Out of 12 crystals of space group R3m, we want the one with a formation energy of -1.15 eV/atom, within 0.06 eV/atom. Candidates are calculated in turn with PBEsol, using Quantum ESPRESSO. Earlier calculations give the volume per atom of each candidate. The table below lists them.

| candidate | volume per atom (Å³) |
|---|---|
| Cd2AsI | 32.76 |
| Zr3VC2N2 | 11.34 |
| NbRuCN | 10.49 |
| Al2BiAs | 27.14 |
| Ga2In3Sb4As | 30.79 |
| MnCdSe2 | 26.26 |
| BaSrZr2O6 | 14.41 |
| HfTaNb2C4 | 11.26 |
| Ga7Sb3P4 | 23.52 |
| GaAsO3 | 12.42 |
| YInN2 | 16.70 |
| NbCrCN | 9.72 |

For crystals of space group R3m, earlier results point to a pattern: when the volume per atom is larger, the formation energy is mostly higher as well. We choose candidates with that in mind. For Ga7Sb3P4, the first candidate, the formation energy is -0.21 eV/atom. Too high, which points to a smaller volume per atom. BaSrZr2O6, at 14.41 Å³, gives -3.37 eV/atom. That is too low, so the next pick has a larger volume per atom: YInN2, at 16.70 Å³. It gives -0.77 eV/atom. Look at the interval first. The rule and the results put the wanted volume per atom between 14.41 Å³ and 16.70 Å³. Then look at what is still untried: none of it lands in that interval. That leaves YInN2 as the closest result, at -0.77 eV/atom, after three runs.